We searched 12 antimony-doped crystals for a change in volume per atom of 1.511 % (within 0.200 %). The change in volume per atom of each candidate was computed in turn with PET-OMAD-S in UPET. Earlier calculations give the distance to the site's neighbours for every candidate, as summarised in the following table.

| candidate | crystal structure | defect | mean distance to neighbours (Å) |
|---|---|---|---|
| Cd3HgSe2S2 | Pmm2 | Sb-doped, cell of 32 atoms | 2.694 |
| Si4Ge2SnC3 | R3m | Sb-doped, cell of 40 atoms | 2.483 |
| MgSiP2 | I-42d | Sb-doped, cell of 64 atoms | 2.490 |
| Ge3C | P-3m1 | Sb-doped, cell of 32 atoms | 2.530 |
| Pb2SeS | R-3m | Sb-doped, cell of 28 atoms | 2.848 |
| Si7Ge | Pmm2 | Sb-doped, cell of 32 atoms | 2.568 |
| SiGe4Sn | P3m1 | Sb-doped, cell of 24 atoms | 2.640 |
| In2AsP | P-4m2 | Sb-doped, cell of 32 atoms | 2.758 |
| LiRh2Si2 | P4/mbm | Sb-doped, cell of 30 atoms | 2.703 |
| Si5Ge3C2 | R3m | Sb-doped, cell of 30 atoms | 2.559 |
| Sn3TeSe2 | P-3m1 | Sb-doped, cell of 24 atoms | 3.038 |
| CoNi3Si8 | Pmmm | Sb-doped, cell of 24 atoms | 2.446 |

We are guided by earlier results for antimony-doped crystals, in which a larger distance to the site's neighbours mostly came with a smaller change in volume per atom.

The first candidate is Sb-doped SiGe4Sn, with a change in volume per atom of 0.546 %. The result falls short of the target, which points to a smaller distance to the site's neighbours. We therefore take Sb-doped Ge3C (2.530 Å) and obtain 2.121 %. Drawing a straight line through the last two points, we expect the target at a distance to the site's neighbours of roughly 2.573 Å. Sb-doped Si7Ge, at 2.568 Å, is the nearest of those remaining and gives 1.428 %. That result lies within the tolerance, which makes this crystal the one sought. The search took three runs in total.